**A screen of crystals that contain yttrium by band gap**

Using r2SCAN in VASP 6.6.1, we calculate the band gap of 14 crystals that contain yttrium one by one until one reaches 4.647 eV, within 0.200 eV.

Earlier calculations give the mean nearest-neighbour distance for every candidate, as listed below.

| candidate | mean nearest-neighbour distance (Å) |
|---|---|
| LuYTa2O8 (P2) | 1.98 |
| YSc4GaN6 (P2/m) | 2.24 |
| YAlGa2N4 (C2/m) | 2.07 |
| YScBN3 (Pm) | 1.82 |
| Y2HgP2Br2 (R3m) | 2.69 |
| YGaP2 (P-4m2) | 2.49 |
| LiYGe (P6_3mc) | 2.72 |
| YSc3Al2O9 (P3m1) | 2.06 |
| Y3Sc2AlN6 (Cm) | 2.22 |
| LuY (P-6m2) | 3.46 |
| YTe (WC type) | 3.12 |
| LaYTa2O8 (C2) | 1.98 |
| KYSn2O6 (Fm-3m) | 2.18 |
| Ba2YScSe5 (Cmc2_1) | 2.83 |

For crystals that contain yttrium, previous results suggest a simple guide: where the mean nearest-neighbour distance is larger, the band gap is mostly smaller. The candidates are picked with this in mind. The first calculation, for YAlGa2N4, gives a band gap of 1.962 eV. The value is too low. A smaller mean nearest-neighbour distance should help, so LuYTa2O8 (1.98 Å) is next. Its result is 4.543 eV. With this result the search is complete, and this is the crystal that was looked for.